The target was a band gap of 2.550 eV, within 0.080 eV, among 9 crystals of two elements. Each candidate was calculated separately with r2SCAN in GPAW. The crystal structures had been relaxed beforehand with PBEsol. The candidates and their known values of mean atomic mass were as follows.

```
candidate	structure	mean atomic mass (u)
WP	zinc blende	107.4
MgPd	CsCl type	65.4
SnO2	C2/c	50.2
GeC	zinc blende	42.3
OsSe2	Pnnm	116.1
OsSi	P2_13	109.2
WC	zinc blende	97.9
MnGa4	Im-3m	66.8
GaN	wurtzite	41.9
```

For crystals of two elements, earlier results showed that the band gap was mostly smaller where the mean atomic mass was higher. The search made use of this.

The search started with GeC, for which the result was 1.906 eV.

This was too low, so a crystal with a lower mean atomic mass came next: GaN, with 41.9 u. It gave 2.523 eV.

This crystal met the tolerance, and the search stopped after two runs.